The task: find the share of La replaced by Y that gives LaAlO3 (cubic perovskite) a lattice parameter a of 3.7479 Å, within 0.0050 Å. We calculate with PBEsol in VASP. We restrict the search to the settings we can compute, which are 0, 25, 50, 75 and 100 %.

We start at 0 %. The result is 3.7712 Å.

The first run used a setting at one end of the range and gave a value that is too high. Only settings on one side remain. The next run therefore uses 50 %, which gives 3.7243 Å.

A straight line through the last two runs reaches the target at about 25 %. The nearest available setting is 25 %. It gives 3.7480 Å.

We are within the tolerance now, and the search stops after three runs.